Take HfNbC2 (P4/mmm). Which biaxial strain in the (100) plane gives it a minimum optical phonon frequency of 177 cm⁻¹, to within 1 cm⁻¹? We'll find out by running PBE in GPAW. We can't pick any setting we like. We can run at -1.6, -0.8, 0, +0.8 and +1.6 %, and only there.

First run: +0.8 %. Result: 182 cm⁻¹. We're above the target. Which way to move? One run can't say. So we try -0.8 %, and get 189 cm⁻¹.

The straight line through the last two results reaches the target near +1.94 %. So next is +1.6 %, the closest we have. That gives 177 cm⁻¹. That is inside the tolerance. We end the search after three runs.